The aim is to identify, from 8 point defects in crystals that contain titanium, a crystal whose defect formation energy equals 5.91 eV with a tolerance of 0.30 eV. Candidates are calculated one after another with SevenNet-l3i5 in SevenNet 0.13.0. The outward shift of the neighbours of each candidate, known from earlier calculations, is listed below.

| candidate | crystal structure | defect | mean outward shift of neighbours (Å) |
|---|---|---|---|
| Sr3Ti2O7 | I4/mmm | Ti vacancy, cell of 23 atoms | 0.10 |
| SrCaTi2O6 | I-42m | O vacancy (site 2 of 2), cell of 39 atoms | 0.13 |
| TiWN | P31m | W-on-Ti antisite, cell of 27 atoms | 0.00 |
| TiGeO4 | Cmmm | Ge vacancy, cell of 23 atoms | 0.19 |
| Hf2TiNb3N6 | P3m1 | N vacancy (site 5 of 6), cell of 47 atoms | 0.03 |
| ZrTiInN | P-6m2 | In vacancy (next to 6 In and 6 Ti), cell of 31 atoms | 0.01 |
| Ba2HfTiO6 | Fm-3m | Ba vacancy, cell of 39 atoms | 0.06 |
| Ti2NbCN2 | Amm2 | Ti vacancy (site 1 of 4), cell of 23 atoms | 0.08 |

Earlier results for point defects in crystals that contain titanium indicate that those with a larger outward shift of the neighbours mostly also have a higher defect formation energy, and this trend guides the choice of candidates.

For the first candidate, the Ba vacancy in Ba2HfTiO6, the calculated defect formation energy is 7.94 eV.

As this exceeds the target, a crystal with a smaller outward shift of the neighbours is chosen next: the In vacancy in ZrTiInN, with 0.01 Å, which gives 1.87 eV.

A linear estimate from the last two results suggests that the target corresponds to an outward shift of the neighbours near 0.04 Å. The nearest remaining candidate is the N vacancy in Hf2TiNb3N6, with 0.03 Å, which yields 2.92 eV.

On the basis of the results obtained and the rule guiding the search, the sought crystal is expected to have an outward shift of the neighbours between 0.03 Å and 0.06 Å. None of the remaining untested candidates falls within this interval, and the search therefore ends without a match after three runs. The closest result was obtained for the Ba vacancy in Ba2HfTiO6, at 7.94 eV.